For Ni3Pd (Fm-3m), I need the pressure that brings the volume per atom to 12.22 Å³, within 0.04 Å³. The runs use PBE in VASP 6.6.1. Only 0, 3, 6 and 12 GPa can be computed, so I stay with those.

The first run, at 3 GPa, gives 12.01 Å³. I need to correct a value that is too low. Given that pressure lowers the volume per atom, the setting to try is 0 GPa. It yields 12.21 Å³. That meets the target of 12.22 Å³, and I end the search.